# Selecting crystals that contain sulfur by their shear modulus

We sought the crystal among 10 crystals that contain sulfur whose shear modulus is 20 GPa, within 1 GPa. The shear modulus was calculated for one candidate at a time with optB88-vdW in SIESTA. The following table reports, for each candidate, the formation energy obtained in earlier calculations.

```
candidate   structure  formation energy (eV/atom)
Pb2SeSO6           Pm                     -1.2146
Al2SeS            R3m                     -1.0368
YS          rock salt                     -2.3557
GaInS2          P-6m2                     -0.7778
CdHgS2           P3m1                     -0.5753
Zn6Te2Se3S       P3m1                     -0.6244
GaInS2            R3m                     -0.7041
ZrSnS4           Imma                     -1.1613
Mg3Se2S         I-4m2                     -1.4918
ZrSeS            P3m1                     -1.6772
```

The search is guided by a trend seen in earlier results for crystals that contain sulfur. In these, a higher formation energy is mostly accompanied by a lower shear modulus.

The first candidate was ZrSnS4, with a shear modulus of 24 GPa. The last result exceeded the target. We therefore moved to a higher formation energy and calculated GaInS2 (P-6m2) (-0.7778 eV/atom), obtaining 20 GPa. It is therefore the crystal that was looked for. The search required two runs.